The aim here is to find the share of Te replaced by Se at which the lattice parameter a of GeTe (R3m) comes to 4.167 Å, within 0.010 Å. Each step is a PBEsol calculation run in CP2K 2026.2. Since calculations could be done at 0, 25, 50, 75 and 100 % only, the question must be answered among these values.

A first calculation at 100 % yields 3.960 Å.

Starting from the end of the range gave a value that was too low. That leaves settings on one side only. With 50 % the result is 4.116 Å.

Drawing a straight line through the last two results, we expect the target near 34 %. We therefore run at 25 %, the closest available setting, and obtain 4.169 Å.

That is close enough to 4.167 Å, and the search stops after three runs.